## Finding the pressure at which B2PN (P-6m2) has the desired lattice parameter a

This search concerns B2PN (P-6m2): which pressure brings its lattice parameter a to 2.8869 Å, within 0.0006 Å? Each run is a calculation with LDA in Quantum ESPRESSO 7.5. Calculations are possible at 0, 1, 2 and 3 GPa and at no other settings.

The first run, at 3 GPa, gives 2.8756 Å.

It is known that pressure usually shortens the lattice parameters. With the current value too low, this points to 2 GPa as the next setting, which gives 2.8790 Å.

From a straight line through the last two points, about -0.3 GPa is expected to meet the target. The nearest setting is 0 GPa, and it gives 2.8866 Å.

The target is 2.8869 Å, and this result falls within the tolerance. The search ends after three runs.

The table below records each run in the order performed.

```
pressure (GPa)   a (Å)
3               2.8756
2               2.8790
0               2.8866
```